On the choice of biaxial strain in the (100) plane that gives HfTiAg (I4mm) a desired density

We ask what biaxial strain in the (100) plane brings the density of HfTiAg (I4mm) to 10.23 g/cm³, allowing a deviation of 0.01 g/cm³. The answer is sought through calculations with PBEsol in VASP 6.6.1. Only the settings -1, -0.5, 0, +0.5 and +1 % are open to calculation, which means that the value in question has to be located within this fixed set.

Starting at -1 %, one obtains 10.28 g/cm³. It is known that stretching a crystal usually lowers its density. With the current value too high, this fixes the side on which the search must continue, and the run with -0.5 % returned 10.22 g/cm³. With this value inside the tolerance, the search comes to an end. Interpolating between the runs, one would reach exactly 10.23 g/cm³ at about -0.583 %.